Candidates among crystals that contain tungsten with a prescribed formation energy

To find a crystal with a formation energy of −0.44 eV/atom (tolerance 0.08 eV/atom) among 11 crystals that contain tungsten, we calculated candidates individually with r2SCAN in VASP 6.6.1.

The mean nearest-neighbour distance of each candidate, known from earlier calculations, is listed in the following table.

| candidate | mean nearest-neighbour distance (Å) |
|---|---|
| WP2 (I4/mcm) | 2.339 |
| ZrWC2 (Pmm2) | 2.223 |
| TiWSi2Ge2 (P4mm) | 2.667 |
| Ta2WN3 (P-6) | 2.072 |
| HfWO4 (Pmmm) | 2.028 |
| W2TeO9 (P4/mmm) | 1.892 |
| VWN2 (P-6m2) | 2.117 |
| WMoO6 (P4/mmm) | 1.899 |
| ZrWN2 (Pmma) | 2.220 |
| ZrTiW2C4 (C2/m) | 2.157 |
| ZrWC2 (P-6m2) | 2.247 |

Earlier results for crystals that contain tungsten show that those with a larger mean nearest-neighbour distance mostly have a higher formation energy, and this trend guided the choice of candidates. For VWN2, the first candidate, the calculated formation energy is −0.79 eV/atom. The result falls short of the target. Moving to a larger mean nearest-neighbour distance, we calculated ZrWN2 (2.220 Å) and obtained −0.94 eV/atom. Moving away from the target, the result of ZrWN2 shows that the mean nearest-neighbour distance is not the only relevant factor. We continued with further candidates. With the value below the target, we turned to WP2, whose mean nearest-neighbour distance is larger at 2.339 Å, giving −0.09 eV/atom. From the last two results, a straight line meets the target at a mean nearest-neighbour distance of roughly 2.290 Å. Among those left, ZrWC2 (P-6m2) is nearest with 2.247 Å, and its result is −0.49 eV/atom. This crystal is therefore the one sought, and the search ended after four runs.